At which biaxial strain in the (001) plane does the mean nearest-neighbour distance of Ge2Bi2Te5 (Cm) come to 2.859 Å, within 0.001 Å? Calculations with PBEsol in the unnamed code are used to answer this. Results can be obtained for -2.4, -1.6, -0.8 and 0 %, and for no setting in between or beyond.

Starting at 0 %, the result is 2.870 Å. The last result is too high. Given that stretching a crystal usually moves its atoms apart, the search moves to -1.6 %. This setting yields 2.861 Å. The previous step did not go far enough, so -2.4 % is tried next, with the result 2.854 Å. Between -2.4 % and -1.6 % no further setting is available, and the target of 2.859 Å falls between their results. Neither is close enough. -1.6 % comes nearest with 2.861 Å. A linear estimate puts the target at roughly -1.83 %.

All runs are summarised below in order of execution.

| strain (%) | mean nearest-neighbour distance (Å) |
|---|---|
| 0 | 2.870 |
| -1.6 | 2.861 |
| -2.4 | 2.854 |